Among 12 crystals of space group P2/m that contain nickel, one with a minimum optical phonon frequency of 96 cm⁻¹ within 3 cm⁻¹ is sought. Candidates are calculated one after another using MACE-MPA-0 in MACE. Earlier calculations give the mean nearest-neighbour distance of each candidate, as listed in the following table.

```
candidate   mean nearest-neighbour distance (Å)
FeCoNi                                    2.481
Fe2CoNi                                   2.506
In2NiCu                                   2.642
Fe3CoNi8                                  2.499
Al8CoNi4Cu                                2.437
CrNiPdPt                                  2.667
CoNi2Pt                                   2.582
NiAu2Pt                                   2.756
Al7Co2Ni5                                 2.479
MnFe3NiPt3                                2.605
FeNi2Pt                                   2.511
Fe3Co2Ni                                  2.470
```

For crystals of space group P2/m that contain nickel, previous results show a lower minimum optical phonon frequency in most cases where the mean nearest-neighbour distance is larger. This relation directs the search.

The first candidate is Fe3CoNi8, with a minimum optical phonon frequency of 114 cm⁻¹. A result above the target calls for a crystal with a larger mean nearest-neighbour distance. The next candidate, CoNi2Pt (2.582 Å), gives 87 cm⁻¹. As the result falls short of the target, the next candidate has a smaller mean nearest-neighbour distance. This is FeNi2Pt, at 2.511 Å, which gives 85 cm⁻¹. The result for FeNi2Pt moved away from the target, contrary to the rule of thumb, so the mean nearest-neighbour distance does not determine the outcome alone. The search continues. As the result falls short of the target, the next candidate has a smaller mean nearest-neighbour distance. This is Fe2CoNi, at 2.506 Å, which gives 97 cm⁻¹. This crystal is therefore the one sought, and the search ends.